Finding the strain along [001] under uniaxial stress that gives BeBrCl (Ima2) a chosen minimum direct gap

For BeBrCl (Ima2), the question is at which strain along [001] under uniaxial stress the minimum direct gap reaches 5.591 eV, within 0.004 eV. Calculations with LDA in GPAW answer it one run at a time. These calculations start from structures that had already been relaxed, using r2SCAN+D3(BJ) rather than the method applied here. Only the following settings can be computed: -2, -1, 0, +1 and +2 %.

The search opens at 0 %, with a result of 5.543 eV. This falls short of the target. One result alone cannot tell us the direction to go, so we try +2 % next and get 5.502 eV. If the result changed in a straight line, the target would lie at about -2.3 %. The run at -2 %, the nearest available setting, gives 5.591 eV. That result lies within the tolerance, and the search ends here, after three runs.